We run UPET 0.3.1 with PET-OMat-S at several values of the share of Mg replaced by Cd until the lattice parameter b of Mg6CuSb (Amm2) lies within 0.0050 Å of 6.1910 Å. The setup permits runs at 0, 4.17, 8.33 and 16.67 %. No intermediate or further settings enter the calculation.

At 0 %, the first calculation yields 6.1483 Å. With the first setting at the edge of the range and its value too low, the search has only one direction to go. It proceeds to 4.17 %, which gives 6.1818 Å. The direction is right and the step too small. We run next at 16.67 %, which yields 6.2416 Å. With the target bracketed by 4.17 % and 16.67 %, we test 8.33 % in between and find 6.1940 Å. The value falls within the tolerance. We stop the search.

All runs from this protocol appear below, in the order we carry them out.

```
share replaced (%)   b (Å)
0                   6.1483
4.17                6.1818
16.67               6.2416
8.33                6.1940
```